At which biaxial strain in the (11-20) plane does the volume per atom of BaMnO3 (P6_3/mmc) reach 12.77 Å³, within 0.05 Å³? PBEsol calculations in Quantum ESPRESSO 7.5 answer this. Runs can be done only at -3, -1.5, 0, +1.5 and +3 %.

Starting point: 0 %, giving 12.54 Å³.

So far the result is too low, and stretching a crystal usually gives it more volume. The search therefore moves to +1.5 % and obtains 12.80 Å³.

That meets the target 12.77 Å³ within the tolerance. Search complete after two runs.